Finding the biaxial strain in the (0001) plane that gives Hf2Ti2AlN3 (P-3m1) the wanted density

This search concerns Hf2Ti2AlN3 (P-3m1). We want the biaxial strain in the (0001) plane at which its density is 8.771 g/cm³, within 0.010 g/cm³. All runs use PET-MAD-S 1.6 in UPET. You can run the calculation at -0.75, 0, +0.75 and +1.5 %, but at no other setting.

At 0 %, the first run gives 8.680 g/cm³. The value so far is too low. Since stretching a crystal usually lowers its density, we move to -0.75 %. It gives 8.764 g/cm³. This is close enough to 8.771 g/cm³. We stop after two runs.